I now ask what biaxial strain in the (10-10) plane brings the in-plane stress of CdTe (P3_121) to 1.0 GPa, allowing a tolerance of 0.2 GPa. To find out, I carried out a series of PBE calculations in GPAW. The available data are limited to the settings -3, -1.5, +1.5 and +3 %.

The run at +3 %, with which I began, gives 1.7 GPa. The search has so far produced a value that is too high. As more stretching needs more tensile stress, the setting to try next is +1.5 %. Its result is 0.9 GPa. With this result inside the tolerance, no further runs are needed. The search took two runs.